The aim is the pressure that brings the lattice parameter a of ReB2 (P6_3/mmc) to 2.897 Å, within 0.001 Å. Calculations with r2SCAN in VASP 6.6.1 answer this. Calculations are available only at 0, 1.5, 3 and 6 GPa.

We start at 0 GPa, which gives 2.907 Å. The result is too high. It is known that pressure usually shortens the lattice parameters, which points to 1.5 GPa. The run at 1.5 GPa gives 2.902 Å. From a straight line through the last two results, the target lies at about 3.0 GPa. We run at 3 GPa, the nearest setting available, and obtain 2.898 Å. The target of 2.897 Å is thus met within tolerance, after three runs.

Below, each run is listed in the order in which it was carried out.

| pressure (GPa) | a (Å) |
|---|---|
| 0 | 2.907 |
| 1.5 | 2.902 |
| 3 | 2.898 |